The question here concerns Li3Ga2 (R-3m): what thickness of a film with (0001) faces brings its density of states near the Fermi level to 0.40 states/eV per atom, give or take 0.01 states/eV per atom? Calculations with LDA, carried out in SIESTA 5.4.2, provide the answer. Before these calculations, the crystal structures had been relaxed with a different method, namely PBEsol. Runs can be made at 4.6, 9.2, 13.8 and 18.4 Å, but not at values in between or beyond these.

A first calculation at 4.6 Å returns 0.51 states/eV per atom. The first run already used a setting at one end of the available range, and its value came out too high. Only settings on one side of it are therefore left to try, so the search moves on to 13.8 Å, which gives 0.40 states/eV per atom. This lies within the tolerance of the target, so the search ends here.